### Search among sheets that contain tin for a target work function

To identify a crystal with a work function of 5.12 eV (tolerance 0.04 eV) among 14 sheets that contain tin, candidates were calculated sequentially with PBE in GPAW 26.7.0. Values of mean nearest-neighbour distance for each candidate, from earlier calculations, are listed below.

```
candidate     mean nearest-neighbour distance (Å)
VSnSe4                                     2.5593
In4GeSnTe8                                 2.9406
V2SnS6                                     2.4227
VSnSe2S2                                   2.4873
VSnS4                                      2.4295
Zr2Sn2Te3Se5                               2.7399
ZrSnBi2Br2                                 2.9182
VSnSe3S                                    2.4839
GeSn2Te6                                   2.8701
Zr2PtSnTe8                                 2.8081
Sn4Te4SeS3                                 2.7312
TaSnSe2S2                                  2.5676
SnTe2                                      2.9709
NbSnSe2S2                                  2.5689
```

Earlier results for sheets that contain tin show that those with a larger mean nearest-neighbour distance mostly have a smaller work function. This guides the choice of candidates.

The search starts with Zr2PtSnTe8, which gives 4.89 eV. Since the value is below the target, Sn4Te4SeS3 is chosen next for its smaller mean nearest-neighbour distance of 2.7312 Å. It yields 5.15 eV. The crystal therefore matches the target, and no further candidates are needed.